This section searches for the strain along [110] under uniaxial stress that gives Ba2ZrTiO6 (P4/mmm) a band gap of 2.77 eV, with a tolerance of 0.01 eV. All runs use LAK, as implemented in VASP 6.6.1. The geometries were taken from an earlier relaxation with PBEsol. Calculations are available only at 0, +1, +2 and +3 %.

The first run, at +3 %, gives 2.72 eV.

Settings on only one side remain after the first run, at an extreme setting, returned a value that is too low. Running +1 % next gives 2.82 eV.

Drawing a straight line through the last two results gives about +2.0 % for the target. We use +2 %, the nearest available setting, and obtain 2.77 eV.

This meets the target of 2.77 eV within the tolerance, and no further runs are needed.